Calculations with PBEsol in VASP are used to find the biaxial strain in the (001) plane that brings the in-plane stress of MnCoNi6 (P4/mmm) to 2.121 GPa within 0.500 GPa. Calculations are available only at the following settings: -1.6, -0.8, +0.8 and +1.6 %.

The starting point is +1.6 %. The result there is 4.064 GPa.

The value so far is too high. Since more stretching needs more tensile stress, the next run uses -0.8 %, which gives -2.374 GPa.

Using a linear estimate from the last two runs, the target lies at about +0.88 %. The nearest available setting, +0.8 %, gives 2.147 GPa.

The result is close enough to the target, and the search stops after three runs.